Exercise: at which biaxial strain in the (11-20) plane does the volume per atom of AlN (wurtzite) reach 10.165 Å³, within 0.010 Å³? Calculations with LDA in GPAW 26.7.0 answer this. We may compute the crystal at -2.25, -1.5, -0.75 and 0 % and at no other setting.

We begin at -2.25 % and obtain 9.981 Å³.

So far the result is too low, and stretching a crystal usually gives it more volume. This points to -1.5 %, which gives 10.073 Å³.

A straight line through the last two runs reaches the target at about -0.75 %. The nearest available setting is -0.75 %, which gives 10.169 Å³.

The run at -0.75 % gives 10.169 Å³, close enough to 10.165 Å³. That ends the search after three runs.